### Search among films that contain aluminium for a set band gap

Search among 11 films that contain aluminium for a band gap of 0.90 eV, tolerance 0.07 eV. Method: PBE in GPAW 26.7.0, one candidate per run.

Earlier runs already give the mean nearest-neighbour distance for all candidates. See the table.

```
candidate       crystal structure                    film  mean nearest-neighbour distance (Å)
TaAl12(001)                     –  8 Å, Al at the surface                                 2.72
ZrAl3(100)                 I4/mmm                   8.0 Å                                 2.84
AlAs(10-10)              wurtzite                  14.0 Å                                 2.45
GaAlSb2(11-20)                R3m                   4.4 Å                                 2.64
Al3InP4(11-20)               P3m1                   9.9 Å                                 2.38
Al2O3(110)                   C2/m                   5.7 Å                                 1.78
AlB2N3(100)                  Imm2                   4.1 Å                                 1.55
Al3CoCuRu(010)               Amm2                   6.2 Å                                 2.51
InAlSb2(11-20)               P3m1                   9.1 Å                                 2.72
AlCu(100)                    C2/m                   8.6 Å                                 2.59
AlGa(10-10)                  R-3m                   5.0 Å                                 2.65
```

Earlier results on films that contain aluminium are used here. In that group, the band gap is mostly smaller where the mean nearest-neighbour distance is larger. We start with ZrAl3(100). Result: 0.00 eV. Too low, so we look for a smaller mean nearest-neighbour distance. Al3CoCuRu(010) has 2.51 Å. It gives 0.00 eV. Too low. We choose Al3InP4(11-20), with a smaller mean nearest-neighbour distance of 2.38 Å. It gives 1.63 eV. A linear estimate puts the target at about 2.44 Å in mean nearest-neighbour distance. The nearest candidate left is AlAs(10-10), with 2.45 Å. Result: 1.48 eV. The search ends here without a match. The expected mean nearest-neighbour distance lies between 2.45 Å and 2.51 Å. This follows from the data collected and the rule used to pick candidates. The untried candidates all lie outside this range. AlAs(10-10) came closest, with 1.48 eV.